At which share of Sn replaced by Ge does the bulk modulus of HfNiSn (half-Heusler) come to 140.08 GPa, within 0.80 GPa? We answer this with calculations using PET-OMAD-S in UPET 0.3.1. We restrict the calculations to the settings 0, 25, 50, 75 and 100 %, since the setup admits no others.

The first run, at 100 %, gives 146.26 GPa.

The first run uses the outermost setting and returns a value that is too high, so every remaining candidate lies on one side of it. The next run uses 75 % and gives 140.10 GPa.

This is close enough to the target of 140.08 GPa, and the protocol ends after two runs.